At which biaxial strain in the (0001) plane does the volume per atom of TiPt3Se2S6 (P3m1) reach 18.784 Å³, within 0.020 Å³? PBE+D3(BJ) calculations in VASP 6.6.1 are used to find out. Calculations are available only at -2.4, -1.2, 0, +1.2 and +2.4 %.

We start at 0 % and obtain 18.497 Å³.

The value so far is too low. Since stretching a crystal usually gives it more volume, the next run uses +2.4 %, which gives 18.797 Å³.

With the result this close to 18.784 Å³, within the tolerance, no further runs are needed. The search took two runs.